To locate the share of O replaced by Br that brings the lattice parameter c of BaO (NiAs type) to 6.7362 Å (tolerance 0.0040 Å), we carried out a series of MACE-MPA-0+D3(BJ) calculations with MACE. Calculations are available only at the following settings: 0, 2.78, 4.17 and 6.25 %.

The first run, at 4.17 %, gives 6.7068 Å. The value falls short of the target. To establish the direction of change, a second calculation was performed at 2.78 %, yielding 6.6798 Å. From a linear estimate based on the last two runs, the target should be reached near 5.7 %. The run at 6.25 %, the nearest available setting, gives 6.7335 Å. This lies within the tolerance of the target value, and the search therefore stops here.